For Zn3HgTeS3 (Cm) we seek the strain along [001] under uniaxial stress that brings its transverse strain to −0.43 %, allowing a tolerance of 0.04 %. The calculations are run with PBEsol in the unnamed plane-wave code. We are restricted to the settings -1.5, -0.75, +0.75 and +1.5 %, since runs are possible at these and at no others.

The opening run is made at −1.5 %, and it returns 0.44 %. It is known that a crystal that is stretched in one direction usually shrinks across it. With the present result too high, that points us towards +0.75 %, and the calculation there gives −0.22 %.

A linear estimate from the last two runs puts the target at roughly +1.47 %. The nearest setting we can use is +1.5 %, and there the result is −0.43 %. We are within the tolerance, so the search is complete.